Matching a target surface energy within a set of films with (11-20) faces

We search 10 films with (11-20) faces for one with a surface energy of 1.45 J/m² to within 0.05 J/m², running PET-OMat-S calculations in UPET one candidate at a time. Earlier work has given us the mean nearest-neighbour distance for all candidates, shown in the following table.

| candidate | crystal structure | film | mean nearest-neighbour distance (Å) |
|---|---|---|---|
| In2SbN(11-20) | R3m | 5.8 Å | 2.3378 |
| TaNb3C4(11-20) | R-3m | 7.9 Å | 2.1665 |
| BaNa9(11-20) | P-6m2 | 5.8 Å | 3.6327 |
| Cu2SnBi(11-20) | P-6m2 | 6.4 Å | 2.6275 |
| Al2Ni(11-20) | CdI2 type | 4.2 Å | 2.4446 |
| Si2GeC(11-20) | P6_3mc | 6.9 Å | 2.0011 |
| TiAs(11-20) | P6_3/mmc | 5.4 Å | 2.4690 |
| AlAs(11-20) | NiAs type | 7.5 Å | 2.6028 |
| Mg2BeCd2Te5(11-20) | R3m | 4.5 Å | 2.6514 |
| Cd3TeSe2(11-20) | P3m1 | 6.7 Å | 2.6704 |

We let earlier results for films with (11-20) faces guide the choice. In those, the ones with a larger mean nearest-neighbour distance mostly have a lower surface energy.

Our first calculation is for TaNb3C4(11-20), and it gives a surface energy of 2.81 J/m². Too high. We move to Cd3TeSe2(11-20), whose mean nearest-neighbour distance is larger at 2.6704 Å, and get 0.24 J/m². Drawing a straight line through the two latest results suggests a mean nearest-neighbour distance of about 2.4332 Å. The closest remaining candidate is Al2Ni(11-20) (2.4446 Å), which gives 1.42 J/m². With this result within the tolerance, we have found our crystal after three runs in total.